This section determines the strain along [001] under uniaxial stress at which the band gap of LuYSi2O7 (C2) reaches 4.63 eV, within 0.01 eV, using LDA calculations in GPAW 26.7.0. All structures had been relaxed with r2SCAN prior to the calculations reported here. Runs can be carried out at -1.6, -0.8, 0, +0.8 and +1.6 %, and at no other setting.

The search begins at 0 %, where the result is 4.60 eV. To learn which way to move from a value below the target, a second calculation is carried out at -1.6 %. It gives 4.53 eV.

Following a straight line through the two latest results leads to about +0.69 %. The nearest setting, +0.8 %, produces 4.62 eV. With the result inside the tolerance, the search is complete after three runs.